At which shear strain between [0001] and [1-100] does the c-axis lattice thermal conductivity at 300 K of CdS (wurtzite) reach 13.70 W/(m K), within 0.06 W/(m K)? I answer this question with r2SCAN calculations in VASP. I can only run the calculation at the following settings: 0, +0.75, +1.5 and +2.25 %.

My first run is at +0.75 %. The result is 13.92 W/(m K). The value is too high. With only one run I cannot tell in which direction to move, so I try 0 % next and obtain 15.27 W/(m K). The value moved away from the target. Going the other way, to +2.25 %, I get 13.72 W/(m K). That meets the tolerance, and the search is complete.